The aim is an effective hole mass of 0.533 mₑ (tolerance 0.001 mₑ) for YSc4In3N8 (Pm), to be reached by adjusting the biaxial strain in the (001) plane. All runs are carried out with SIESTA at the PBEsol level. Prior to these calculations, all structures were relaxed using r2SCAN. Only the settings -1.6, -0.8, 0 and +1.6 % can be used for runs.

The initial run is carried out at 0 % and gives 0.535 mₑ. Too high a value is obtained, and with one run alone the direction cannot be judged. A second run at -0.8 % gives 0.533 mₑ. The result agrees with the target, 0.533 mₑ, to within the tolerance. The search is therefore stopped.